Which biaxial strain in the (010) plane gives Zr2TiPb3O9 (Pm) a strain normal to the plane of 1.2 %, within 0.1 %? Calculations with PBEsol in Quantum ESPRESSO settle this. Only -1.6, -0.8, +0.8 and +1.6 % are available as settings for the runs.

We start at +0.8 % and get −0.6 %. With the value too low, we turn to −1.6 %, because a crystal that is stretched in a plane usually gets thinner across it. This run gives 1.2 %. This meets the target of 1.2 % within the tolerance, which ends the search after two runs.